### Search for a given ionisation energy in films with (100) faces

One candidate at a time, PBE runs in SIESTA 5.4.2 look for a crystal among 9 films with (100) faces with an ionisation energy of 6.434 eV, within 0.100 eV. The geometries used here were relaxed with PBEsol beforehand.

Each candidate's band gap, taken from earlier calculations:

<table>
<tr><th>candidate</th><th>crystal structure</th><th>film</th><th>band gap (eV)</th></tr>
<tr><td>WO3(100)</td><td>P4/ncc</td><td>7.9 Å</td><td>1.62</td></tr>
<tr><td>ZrO2(100)</td><td>Pca2_1</td><td>7.9 Å</td><td>3.57</td></tr>
<tr><td>Zr3S2O4(100)</td><td>–</td><td>8 Å, S at the surface</td><td>1.35</td></tr>
<tr><td>IrSbTe(100)</td><td>Pca2_1</td><td>12.8 Å</td><td>0.20</td></tr>
<tr><td>Sr2HfTiO6(100)</td><td>I4/m</td><td>8.4 Å</td><td>3.00</td></tr>
<tr><td>ZnGeN2(100)</td><td>Pna2_1</td><td>8.2 Å</td><td>1.27</td></tr>
<tr><td>Si5C(100)</td><td>I-4m2</td><td>5.4 Å, H-capped</td><td>0.32</td></tr>
<tr><td>HfGeO4(100)</td><td>I-4m2</td><td>3.8 Å</td><td>3.17</td></tr>
<tr><td>Sc2O3(100)</td><td>C2/m</td><td>17.2 Å</td><td>3.52</td></tr>
</table>

Among films with (100) faces, those whose band gap is larger have mostly shown a higher ionisation energy in earlier results. The search uses this as a guide.

The first candidate, WO3(100), gives 8.349 eV.

To come down, the next choice is IrSbTe(100), whose band gap of 0.20 eV is smaller. It gives 4.694 eV.

A straight line through the last two results puts the target at a band gap of about 0.88 eV. Of those left, ZnGeN2(100) comes nearest (1.27 eV) and gives 5.280 eV.

To go up, the next choice is Zr3S2O4(100), whose band gap of 1.35 eV is larger. It gives 6.454 eV.

This is the crystal that was wanted, and the search ends.